Which of 11 films with (11-20) faces has an ionisation energy of 5.238 eV, within 0.070 eV? To find out, we calculate the ionisation energy with PBE in Quantum ESPRESSO, one candidate at a time. Before these calculations, the structures had been relaxed with another method, PBEsol.

We begin with what earlier calculations tell us: the band gap of every candidate, shown in the table below.

\begin{tabular}{lrrr}
\hline
candidate & crystal structure & film & band gap (eV) \\
\hline
Mg2AsI(11-20) & R3m & 11.0 Å & 1.262 \\
InN(11-20) & wurtzite & 7.1 Å & 0.541 \\
YScAlN3(11-20) & P3m1 & 9.5 Å & 0.978 \\
BaSrI2F2(11-20) & R-3m & 8.5 Å & 3.367 \\
Ca4Sb2Se(11-20) & P-6m2 & 12.4 Å & 0.877 \\
Pb2TeS(11-20) & R-3m & 8.7 Å & 1.113 \\
Na4H2BrCl(11-20) & – & 7 Å, Br at the surface & 3.330 \\
CaMg2Bi2(11-20) & P-3m1 & 9.5 Å & 0.639 \\
MgO(11-20) & P6\_3/mmc & 8.7 Å & 3.075 \\
CdPbSeS(11-20) & R3m & 6.0 Å & 1.463 \\
ZnHgTeSe(11-20) & P3m1 & 8.6 Å & 1.124 \\
\hline
\end{tabular}

Earlier results for films with (11-20) faces show that those with a larger band gap mostly have a higher ionisation energy. We used this to guide our choice of candidates. We begin the search with CaMg2Bi2(11-20) and obtain an ionisation energy of 4.063 eV. That is too low. The next candidate should have a larger band gap, so we choose CdPbSeS(11-20), with 1.463 eV, and obtain 4.960 eV. This is too low, so we next take a crystal with a larger band gap: MgO(11-20), whose band gap is 3.075 eV. It gives 5.267 eV. This crystal is therefore the one we set out to find, with 5.238 eV as the target, and no further candidates needed checking.